# Searching among crystals of space group P3m1 for a crystal with a chosen minimum optical phonon frequency

Which of 9 crystals of space group P3m1 reaches a minimum optical phonon frequency of 167.9 cm⁻¹, within 6.0 cm⁻¹? To answer this, the minimum optical phonon frequency is computed with LDA in GPAW 26.7.0 for one candidate at a time.

Earlier calculations already provide the mean nearest-neighbour distance for every candidate, and these values are collected in the following table.

```
candidate  mean nearest-neighbour distance (Å)
InBN2                                    1.687
TiSiC2                                   1.901
GaInP2                                   2.397
TaSiC2                                   1.943
HfSeS                                    2.553
LaYO3                                    2.284
Cd2PI                                    2.559
Ge3Pb                                    2.510
LiInSe2                                  2.481
```

Among crystals of space group P3m1, earlier results show that those with a larger mean nearest-neighbour distance mostly have a lower minimum optical phonon frequency. This guides the choice of the next candidate. The search starts with HfSeS, and the calculation gives 110.0 cm⁻¹. The result falls short of the target, so the search moves to LaYO3, whose mean nearest-neighbour distance of 2.284 Å is smaller. It gives 124.3 cm⁻¹. With the last result too low, TiSiC2 is chosen next for its smaller mean nearest-neighbour distance of 1.901 Å. Its calculation gives 205.8 cm⁻¹. This is too high, so the next candidate should have a larger mean nearest-neighbour distance. The choice is TaSiC2, whose mean nearest-neighbour distance is 1.943 Å, and it gives 142.2 cm⁻¹. No crystal found in the search reaches 167.9 cm⁻¹, and the workflow therefore closes after four runs. Following the rule used to choose candidates, and in light of the values already computed, the mean nearest-neighbour distance of the wanted crystal is expected to lie between 1.901 Å and 1.943 Å. None of the untried candidates does, so the search ends with TaSiC2's 142.2 cm⁻¹ as the closest result.